## Si3Ge2Sn3C4 (Cm): setting the volume per atom by means of the share of Sn replaced by Pb

The question is at which share of Sn replaced by Pb the volume per atom of Si3Ge2Sn3C4 (Cm) reaches 16.52 Å³, within 0.06 Å³. Calculations with r2SCAN in VASP provide the answer. Calculations are available only at 0, 33.3, 66.7 and 100 %, so the search is confined to these settings.

The first calculation, at 66.7 %, gives 17.32 Å³.
The value is too high, but the direction of the required change is not yet known. A calculation at 100 % gives 17.68 Å³.
The previous step went the wrong way, so the setting was moved in the opposite direction, to 0 %, where the value is 16.50 Å³.
That result falls within the tolerance, which brought the search to an end.